**Search among crystals that contain gallium for a target minimum optical phonon frequency**

Target: minimum optical phonon frequency of 61 cm⁻¹ (tolerance 2 cm⁻¹). Candidates: 12 crystals that contain gallium. Method: GFN1-xTB, tblite 0.8.0, one candidate per run.

The table lists the mean nearest-neighbour distance of every candidate, taken from earlier calculations.

| candidate | structure | mean nearest-neighbour distance (Å) |
|---|---|---|
| Ga3In2As5 | Imm2 | 2.47 |
| Al3Ga2As5 | R3m | 2.44 |
| YGa6InN8 | P-42m | 2.00 |
| Ga4SbAs5 | Cm | 2.49 |
| AlGaIn6P8 | Pm | 2.51 |
| Ga7SbAs6 | I-4m2 | 2.51 |
| Ga5As4N | Imm2 | 2.32 |
| GaIn3P4 | P-4m2 | 2.52 |
| Ga4As3P | Pmm2 | 2.47 |
| Al4Ga2AsP5 | Cm | 2.40 |
| Al7GaAs4P4 | Pmm2 | 2.39 |
| Ga5SbAs6 | P31m | 2.49 |

Among crystals that contain gallium, a larger mean nearest-neighbour distance has mostly gone with a lower minimum optical phonon frequency in earlier results, and the search uses this.

For Ga5As4N, the first candidate, the calculation gives 53 cm⁻¹. This is too low, so a crystal with a smaller mean nearest-neighbour distance is next: YGa6InN8, with 2.00 Å. It gives 60 cm⁻¹. This is the crystal being searched for, and the search ends.